# Finding the shear strain between [11-20] and [1-100] at which NbReW2Se8 (P3m1) reaches a target mean nearest-neighbour distance

For NbReW2Se8 (P3m1), the shear strain between [11-20] and [1-100] is sought at which the mean nearest-neighbour distance equals 2.531 Å to within 0.001 Å. The runs use PBE+D3(BJ) in VASP. Calculations can be done at 0, +1.5, +3 and +4.5 % and at no other setting.

The first value, obtained at 0 %, is 2.544 Å. A value that is too high at the outermost setting leaves a single direction open. The search therefore continues with +3 % and obtains 2.535 Å. A straight line through the two latest results crosses the target near +4.3 %. The closest available setting is +4.5 %, and it yields 2.531 Å. This is within the tolerance, and the search ends.